**Finding a crystal with a given effective electron mass among crystals that contain carbon**

Here it is shown how one of 15 crystals that contain carbon can be found with an effective electron mass within 0.030 mₑ of 0.825 mₑ. Each calculation is made with PBEsol in the unnamed plane-wave code and covers a single candidate. The band gap of each candidate is known from earlier calculations and is listed in the following table.

```
candidate  structure  band gap (eV)
MgSn3C4N8       R-3m          0.686
MgZn3C4N8       R-3m          1.921
ScInC3N6         R3c          2.699
HfSi4C5        I-4m2          0.504
SnC2O6          C222          2.344
YAlCO         P6_3mc          1.346
Si8SnC3           Cm          0.319
TiSi3C4         P3m1          1.054
Si2SnCO8        P3m1          2.671
MgBeC4          Cmmm          1.862
Si7PbC8           Pm          0.855
MgCN2           R-3m          3.669
AgC2N3          Cmcm          2.642
AlCuC2O6         R-3          1.399
TiSiC2          Ima2          1.115
```

In earlier results for crystals that contain carbon, crystals with a larger band gap mostly showed a larger effective electron mass. Candidates are therefore picked with this trend in mind.

1. First, MgBeC4 is calculated, and a value of 0.392 mₑ is found.
2. The result lies below the target. For this reason MgCN2 is taken next, as its band gap is larger (3.669 eV). A value of 0.944 mₑ is obtained.
3. This result is too high, so a crystal with a smaller band gap is chosen next: ScInC3N6, whose band gap is 2.699 eV. It gives 1.016 mₑ.
4. The result for ScInC3N6 has moved away from the target, against the rule of thumb. So band gap is not all that counts, and the search is continued. A smaller band gap should bring the value down, so MgZn3C4N8 is chosen, with 1.921 eV. Its result is 0.639 mₑ.
5. From the last two results, a straight line suggests a band gap of about 2.305 eV. The candidate closest to this is SnC2O6, with 2.344 eV, and a value of 0.650 mₑ is found.
6. The value is too low. The next candidate is therefore Si2SnCO8, whose band gap of 2.671 eV is larger, and 0.804 mₑ is found for it.

The target, 0.825 mₑ, is met within the tolerance, so the search ends with this crystal after six runs.